Among 11 crystals that contain chlorine, one with an elastic constant C13 of 33.0 GPa, within 1.0 GPa, is sought. Calculations use PET-OMat-S in UPET 0.3.1, one candidate per run. For each candidate, mean nearest-neighbour distance is already available from earlier calculations:

| candidate | structure | mean nearest-neighbour distance (Å) |
|---|---|---|
| CdSn2Cl6 | P-31m | 2.737 |
| Mn2In2N3Cl3 | P-6m2 | 2.221 |
| RbYBr2Cl2 | R3m | 2.900 |
| Al2PCl | R-3m | 2.623 |
| ScTaP2Cl2 | R-3m | 2.560 |
| Li5BrCl4 | I4/mmm | 2.535 |
| CsZrCl3 | P6_3/mmc | 2.871 |
| Cs2ZrPCl | P-6m2 | 3.095 |
| Cu3Ag2BrCl4 | R3m | 2.410 |
| BaZrPCl | R3m | 2.794 |
| MnCrTl2Cl6 | P4/mmm | 2.697 |

Within crystals that contain chlorine, earlier results link a larger mean nearest-neighbour distance to a lower elastic constant C13 in most cases. The selection relies on this.

Candidate 1: Li5BrCl4. Result: 20.0 GPa. The result is below the target, so the next candidate has a smaller mean nearest-neighbour distance: Mn2In2N3Cl3, at 2.221 Å. It gives 32.6 GPa. This is the crystal sought, and the search ends.